# Which of the crystals of space group P-4m2 has the wanted lattice parameter a

The task is to pick from 10 crystals of space group P-4m2 one whose lattice parameter a is 3.819 Å, to within 0.010 Å. I run EAM calculations in LAMMPS for one candidate after another.

The mean atomic mass of each candidate is already known and listed below.

| candidate | mean atomic mass (u) |
|---|---|
| Cu7Ag2Pt3 | 104 |
| Cu7Ag2Au3 | 104 |
| FePd3Pt4 | 144 |
| Co3Ni3Pt2 | 93 |
| TaPt2W5 | 186 |
| FeCo2Ni4Pt | 75 |
| Co3Ni3Cu2 | 60 |
| Co3Pt3Mo2 | 119 |
| FeNi3Pd3Pt | 93 |
| Fe3Co2Ni7 | 58 |

Among crystals of space group P-4m2, a higher mean atomic mass has mostly gone with a larger lattice parameter a in earlier results, and this guides my choice.

My first choice is Fe3Co2Ni7, which gives 3.545 Å.

The result is below the target. Next I try Co3Ni3Pt2, whose mean atomic mass is higher (93 u), and obtain 3.599 Å.

To bring the value up I need a higher mean atomic mass, so I calculate Cu7Ag2Au3 (104 u) and find 3.823 Å.

Cu7Ag2Au3 gives 3.823 Å, which lies within the tolerance. So the answer is Cu7Ag2Au3, found in three runs.